For CaZn5 (P6/mmm), which share of Zn replaced by Cu gives a formation energy of −0.1955 eV/atom, within 0.0080 eV/atom? We answer this with calculations in SIESTA, using vdW-DF-cx. The choice of settings is limited to 0, 40, 60, 80 and 100 %, and no further values can be calculated.

The first run, at 0 %, gives −0.2582 eV/atom. With the first run already at an end of the range and its value too low, there was just one direction left to go. Moving that way to 40 % gave −0.2346 eV/atom. The last step went the right way but not far enough, so the next run is at 80 %, further on. It gives −0.1547 eV/atom. Drawing a straight line through the last two results, we expect the target at about 60 %. The nearest setting we can use is 60 %. It gives −0.1969 eV/atom. This is within the tolerance of the target, and the search is complete.

Below, the runs just described are listed in the order in which they took place.

```
share replaced (%)	formation energy (eV/atom)
0	-0.2582
40	-0.2346
80	-0.1547
60	-0.1969
```